Which of the 10 crystals that contain mercury has a formation energy of -0.5549 eV/atom, to within 0.0300 eV/atom? Calculations with PBE in VASP 6.6.1 answer this, taking one candidate at a time.

The mean atomic mass of each candidate, known beforehand, is given in the table.

\begin{tabular}{lrr}
\hline
candidate & structure & mean atomic mass (u) \\
\hline
Zn2HgSeS2 & P3m1 & 79.07 \\
Zn3HgTeSe2S & Pm & 89.29 \\
Cd3HgSe2S2 & Pm & 94.99 \\
Hg7SeS6 & R3m & 119.68 \\
HgPd3C & Pm-3m & 106.37 \\
Zn2Hg2TeSeS2 & Pm & 100.33 \\
Hg2TeS & P3m1 & 140.21 \\
Hg2TeS & P-4m2 & 140.21 \\
Zn3HgSe2S2 & P3m1 & 77.35 \\
Hg3Sb2 & Pn-3m & 169.06 \\
\hline
\end{tabular}

Rule from earlier results, limited to crystals that contain mercury: a higher mean atomic mass mostly goes with a higher formation energy. This rule guides the choice.

The first run, on Zn3HgTeSe2S, yields -0.4828 eV/atom.

The value is above the target, which calls for a lower mean atomic mass. Zn2HgSeS2, at 79.07 u, gives -0.5240 eV/atom.

Since the value lies above the target, Zn3HgSe2S2 is chosen for its lower mean atomic mass of 77.35 u. It yields -0.5632 eV/atom.

With this result the crystal matches the target of -0.5549 eV/atom within the tolerance, and the search stops.